I search 10 films with (11-20) faces for an electron affinity of 2.384 eV ± 0.090 eV, calculating one candidate after another with RPBE in GPAW. The crystal structures were relaxed beforehand with PBE.

Earlier calculations give the band gap of each candidate:

```
candidate       crystal structure                    film  band gap (eV)
Ga2PN(11-20)                 P3m1                   7.1 Å          1.132
InN(11-20)                      –  7 Å, In at the surface          0.600
Ge(11-20)                P6_3/mmc         4.1 Å, H-capped          2.845
HgCdSe2(11-20)               P3m1                   4.4 Å          1.776
RbAsF6(11-20)                 R-3                   3.9 Å          5.431
Al2PN(11-20)                  R3m                   6.9 Å          1.430
Zn2SeS(11-20)                P3m1                   5.9 Å          2.546
ZnCdO2(11-20)                P3m1                   6.9 Å          0.970
LaLuO3(11-20)                   –  8 Å, La at the surface          2.607
GaInAsN(11-20)               P3m1                   7.4 Å          0.314
```

For films with (11-20) faces, earlier results show band gap and electron affinity mostly moving in opposite directions: a larger band gap usually means a smaller electron affinity. I pick candidates accordingly.

First, InN(11-20): 4.619 eV. Too high. I pick Ge(11-20), with a larger band gap of 2.845 eV, and get 2.385 eV. This crystal meets the target, which ends the search after two runs.